Among 10 crystals of the Cu3Au type, a maximum zone-centre phonon frequency without LO shift of 168.4 cm⁻¹ (tolerance 3.0 cm⁻¹) is sought. Each candidate is calculated in turn with WC using SIESTA. The table lists the volume per atom of every candidate, taken from earlier calculations.

| candidate | volume per atom (Å³) |
|---|---|
| Ag3Bi | 20.0 |
| TiZn3 | 14.2 |
| CuAg3 | 15.6 |
| ZnAg3 | 16.1 |
| AuPt3 | 15.7 |
| SrIn3 | 27.5 |
| Ag3Sn | 18.5 |
| Ag3Au | 16.8 |
| LaIn3 | 26.3 |
| InAg3 | 18.2 |

Among crystals of the Cu3Au type, a larger volume per atom mostly goes with a lower maximum zone-centre phonon frequency without LO shift, according to earlier results. The search uses this. Run 1 is Ag3Bi. Its maximum zone-centre phonon frequency without LO shift is 139.9 cm⁻¹. To bring the value up, Ag3Au is taken next, with a smaller volume per atom of 16.8 Å³. It gives 188.1 cm⁻¹. A straight line through the last two results puts the target at a volume per atom of about 18.1 Å³. Of the remaining candidates, InAg3 comes nearest, with 18.2 Å³. It gives 166.8 cm⁻¹. The target value 168.4 cm⁻¹ is met by this crystal, and the search stops.